This search looks for an elastic constant C12 of 169.2 GPa, within 3.0 GPa, among 11 crystals of space group P-6m2 that contain nitrogen. Each candidate is calculated in turn, using PET-OMAD-S in UPET. Earlier calculations give the formation energy of every candidate. The values are listed below.

| candidate | formation energy (eV/atom) |
|---|---|
| TaWMoN3 | −0.73 |
| Sc2CuSnN4 | −0.61 |
| ZrHfTiN3 | −1.87 |
| Ta2V2CN3 | −1.00 |
| Zr5MoN6 | −1.65 |
| HfTiN2 | −1.86 |
| HfNbN2 | −1.61 |
| MgTiAl2N4 | −1.20 |
| Sc2CuSiN4 | −0.84 |
| TaW4CN4 | −0.53 |
| ZrHfN2 | −1.93 |

Earlier results for crystals of space group P-6m2 that contain nitrogen show that those with a higher formation energy mostly have a higher elastic constant C12. This guides the choice.

First candidate: MgTiAl2N4. Result: 229.8 GPa. This is too high. So a crystal with a lower formation energy is next: ZrHfN2, with −1.93 eV/atom. It gives 148.9 GPa. A straight line through the last two results puts the target at a formation energy of about −1.75 eV/atom. Among those left, Zr5MoN6 comes nearest (−1.65 eV/atom). It gives 154.5 GPa. Below the target, so we move to a higher formation energy. HfNbN2 has −1.61 eV/atom and gives 167.4 GPa. The search is complete. This is the crystal it was looking for.